To find the strain along [100] under uniaxial stress at which the uniaxial stress of Ba3In2O6 (I4/mmm) is −0.4 GPa, within 0.1 GPa, I ran a series of calculations with PBEsol in VASP. Runs are possible only at -1.5, -0.75, +0.75 and +1.5 %, so that is the set of settings to choose from.

I started at −1.5 % and got −0.8 GPa. The value so far was too low, and since more stretching needs more tensile stress, the next setting had to lie on the side that corrects this. I chose +0.75 %, which gave 0.5 GPa.

On a straight line through the previous two points the target falls at about −0.81 %. Taking the nearest setting, −0.75 %, gave −0.4 GPa. This run, at −0.75 %, gave −0.4 GPa, which is close enough to −0.4 GPa, and so three runs were enough.